Among 9 films that contain nickel, one with a density of states near the Fermi level of 0.450 states/eV per atom is sought. The tolerance is 0.030 states/eV per atom. Calculations use PBE in VASP 6.6.1 and cover one candidate per run.

The following table gives the mean nearest-neighbour distance of the candidates. These values come from earlier calculations.

| candidate | crystal structure | film | mean nearest-neighbour distance (Å) |
|---|---|---|---|
| CoNiSi2(001) | P2_1 | 8.9 Å | 2.313 |
| FeNi(11-20) | WC type | 7.6 Å | 2.444 |
| Ni2PtIrSi4(010) | – | 12 Å, Ir at the surface | 2.319 |
| ZnNi(110) | P4/mmm | 3.8 Å | 2.455 |
| AlNi(001) | P2_13 | 9.3 Å | 2.410 |
| NiIrSi2(100) | Pmn2_1 | 5.2 Å | 2.310 |
| NiAu2Pd(110) | P4/mmm | 6.2 Å | 2.664 |
| FeCoNi2(110) | Pmm2 | 6.1 Å | 2.448 |
| NiAsSe(001) | P2_13 | 8.8 Å | 2.378 |

Earlier results for films that contain nickel show a trend. Those with a larger mean nearest-neighbour distance mostly have a higher density of states near the Fermi level. This guides the choice of candidates.

The first candidate is Ni2PtIrSi4(010). Its density of states near the Fermi level comes out as 0.374 states/eV per atom. The result falls short. The search moves to a larger mean nearest-neighbour distance. The candidate is NiAsSe(001), at 2.378 Å. The result is 0.477 states/eV per atom. With 0.477 states/eV per atom, NiAsSe(001) matches the target of 0.450 states/eV per atom. No further candidates are calculated.